The task: find one of 13 crystals that contain gallium whose formation energy is -0.56 eV/atom, within 0.02 eV/atom. We calculate candidates one by one with PET-OMAD-S in UPET. Each candidate comes with a known mean atomic mass, listed below.

| candidate | mean atomic mass (u) |
|---|---|
| AlGa2InSb3As (Cm) | 90 |
| Ga2In3SbN6 (P3m1) | 57 |
| AlGaAsP (P3m1) | 51 |
| GaN (P4_2/mnm) | 42 |
| Al2Ga5Bi3As4 (R3m) | 95 |
| GaInN2 (P-4m2) | 53 |
| Al3Ga3As2N4 (Cm) | 41 |
| YGa5N6 (P2/m) | 43 |
| GaIn5N6 (Cm) | 61 |
| GaGeBiSe4 (I-4m2) | 95 |
| Al3Ga3SbAs3P2 (Cm) | 58 |
| Ga2InSbAs2 (I-4m2) | 88 |
| GaInAs2 (R-3m) | 84 |

For crystals that contain gallium, earlier results link the two properties: when the mean atomic mass is higher, the formation energy is mostly higher. We choose candidates with this in mind.

First we calculate AlGa2InSb3As. We get -0.12 eV/atom.

We need a lower value, so we move to a lower mean atomic mass. YGa5N6 has 43 u and gives -0.40 eV/atom.

This is too high. So we pick a crystal with a lower mean atomic mass: Al3Ga3As2N4, with 41 u. It gives -0.66 eV/atom.

The result lies below the target. The next candidate needs a higher mean atomic mass. We take GaN (42 u) and get -0.55 eV/atom.

This crystal fits the target of -0.56 eV/atom. We end the search here.